# Search among crystals that contain cadmium for a given band gap

I searched 8 crystals that contain cadmium for a band gap of 0.547 eV within 0.050 eV. The band gap of each candidate was computed individually with PBEsol+D3(BJ) in GPAW. The structures used here had previously been relaxed with HSE06.

The following table gives the known mean atomic mass for every candidate.

```
candidate	structure	mean atomic mass (u)
CdAg2SiSe2S2	C2	72
Mg2Cd3Te3Se2	Cm	93
CdHg2C3N6	C2/m	53
InCdAgSe3	Cm	95
Cd2HgC3N6	C2/m	45
MgCdS2	P3m1	50
CdSiAs2	I-42d	73
CdCN2	R-3m	38
```

Earlier results for crystals that contain cadmium show that those with a higher mean atomic mass mostly have a smaller band gap, and I used this to guide the choice.

A first calculation for Cd2HgC3N6 gave 1.379 eV.

The value was too high. CdAg2SiSe2S2 has a higher mean atomic mass (72 u) and gave 0.549 eV.

This crystal is the one that was sought, and the search ended after two runs.